Here the pressure is varied until the volume per atom of Y2Sc3AlN6 (C2/m) lies within 0.04 Å³ of 11.53 Å³. Every run uses MACE-MPA-0 and the program MACE 0.3.16. It should be borne in mind that the computations are limited to 0, 5, 10 and 15 GPa.

A first calculation at 0 GPa yields 12.12 Å³. Our value is too high at this stage. Since pressure lowers the volume per atom, the next setting to try is 10 GPa, and it gives 11.51 Å³. That result is close enough to the target of 11.53 Å³, and the search ends after two runs. If we interpolate between the calculated points, exactly 11.53 Å³ corresponds to about 9.67 GPa.